The minimum direct gap of AlGa5As6 (C222) as a function of biaxial strain in the (001) plane

Calculations with HSE06@PBE, done in GPAW 26.7.0, are used to find the biaxial strain in the (001) plane at which the minimum direct gap of AlGa5As6 (C222) comes to 1.14 eV, within a tolerance of 0.02 eV. These calculations start from structures that had already been relaxed with PBE. For reference, the available settings are -2, -1, 0, +1 and +2 %, and no others.

A first run is made at 0 %. The result is 1.03 eV.

Since the result is too low and the direction is not yet known, the next run is at −2 %. It yields 1.13 eV.

This falls within the tolerance, so the search is complete.